Searching crystals of three elements for a target shear modulus

Among 11 crystals of three elements, I want one whose shear modulus is 35 GPa, within 1 GPa. I run PBE+D4 in VASP, one candidate after another. Earlier calculations give the volume per atom of each candidate:

```
candidate  structure  volume per atom (Å³)
RbLi2Sb      Heusler                  24.9
Al5AuS8        F-43m                  18.1
GaInSe3          R3m                  25.3
Ba4TeSe3       Pm-3m                  37.6
Al3InP4        P-43m                  21.4
GaInP2         P-4m2                  22.7
Al2SeS         P-6m2                  22.8
Li2MgO2        P-3m1                   8.6
AlIn3P4        P-43m                  24.1
AlInP2         P-4m2                  22.7
GaAlSb2        P-4m2                  28.9
```

For crystals of three elements, I know from earlier results that the shear modulus is mostly lower when the volume per atom is larger. I pick candidates accordingly.

Ba4TeSe3 comes first. It gives 21 GPa. That is below the target. Next is GaAlSb2, with a smaller volume per atom of 28.9 Å³. Result: 30 GPa. A straight line through the last two results puts the target at a volume per atom of about 24.1 Å³. Of those left, AlIn3P4 comes nearest, at 24.1 Å³. It gives 34 GPa. This crystal fits, which ends the search.